### Target maximum zone-centre phonon frequency without LO shift among crystals of space group P-6m2 that contain iron

Among 13 crystals of space group P-6m2 that contain iron, one with a maximum zone-centre phonon frequency without LO shift of 288.3 cm⁻¹ ± 10.0 cm⁻¹ is to be found. MACE-MPA-0 calculations in MACE 0.3.16 are made for one candidate at a time.

The candidates are listed with their known mean atomic mass.

```
candidate,mean atomic mass (u)
ScAlFe4N2,40
Mn3Fe3Sn2,71
MnFe2Pt,90
Cr3Fe3Bi2,93
Cr3Fe3Ge2,59
La2FeP2Se,79
VMnFe4,55
MnFe2Pd,68
FeCu2Se3,70
TaMnFe4,77
Fe4HgPb,105
MnFe2Co,56
Fe2CoPt,91
```

Earlier results for crystals of space group P-6m2 that contain iron show that those with a higher mean atomic mass mostly have a lower maximum zone-centre phonon frequency without LO shift. This was used to guide the choice of candidates.

A first calculation for Fe4HgPb yields 201.4 cm⁻¹. Too low a value is found, so the search moves to a lower mean atomic mass. For MnFe2Pt, with 90 u, 199.5 cm⁻¹ is obtained. For MnFe2Pt, the value moved away from the target, contrary to the rule of thumb. The mean atomic mass is therefore not the only factor, and the search goes on. With the result below the target, Mn3Fe3Sn2 is calculated next, as its mean atomic mass of 71 u is lower. This yields 209.2 cm⁻¹. Since the value is too low, a lower mean atomic mass is looked for. MnFe2Co (56 u) is chosen and gives 214.1 cm⁻¹. With the result below the target, ScAlFe4N2 is calculated next, as its mean atomic mass of 40 u is lower. This yields 443.8 cm⁻¹. Fitting a straight line to the last two results gives a mean atomic mass of about 51 u. So VMnFe4 is next, at 55 u. Its result is 292.1 cm⁻¹. This crystal matches the target of 288.3 cm⁻¹ within the tolerance and is taken as the result of the search.